Searching films that contain beryllium for a given band gap

Which of these 8 films that contain beryllium has a band gap of 2.7 eV? We accept anything within 0.1 eV and check candidates one by one with PBE calculations in the unnamed plane-wave code.

The table below lists the mean nearest-neighbour distance for each candidate, taken from earlier calculations.

```
candidate,crystal structure,film,mean nearest-neighbour distance (Å)
MgBe3O4(11-20),P3m1,7.2 Å,1.6405
BeCdTeSe(11-20),P3m1,12.5 Å,2.3721
ZnBe3TeSe2S(010),Cm,11.4 Å,2.2072
YNbBe2Si2(11-20),P-3m1,7.5 Å,2.3684
BeS(110),zinc blende,8.6 Å,2.0624
BeCdSn2P4(100),I-4,11.3 Å,2.3317
ZnBe3Te2S2(11-20),R3m,3.8 Å,2.1733
Be3CdTe2S2(11-20),R3m,7.8 Å,2.2402
```

Earlier results for films that contain beryllium show that those with a larger mean nearest-neighbour distance mostly have a smaller band gap, and we use this to guide the choice.

Starting with MgBe3O4(11-20), the band gap is 3.9 eV. Too high. BeS(110), whose mean nearest-neighbour distance is 2.0624 Å, is larger in mean nearest-neighbour distance and gives 2.7 eV. That matches the target of 2.7 eV, and we can stop after two runs.